We want to know at which pressure the volume per atom of MgTi2O4 (spinel) comes to 10.82 Å³, allowing a deviation of 0.03 Å³. Calculations with SevenNet-l3i5 in SevenNet give the answer. The runs can only be made at the following settings: 0, 2.5, 5 and 10 GPa.

The first run, at 2.5 GPa, gives 10.95 Å³. At this point the value is too high. It is known that pressure lowers the volume per atom, so the search moves to 5 GPa. The result there is 10.80 Å³. Since this is close enough to 10.82 Å³, the search is complete. An interpolation between the runs places the exact value of 10.82 Å³ near 4.67 GPa.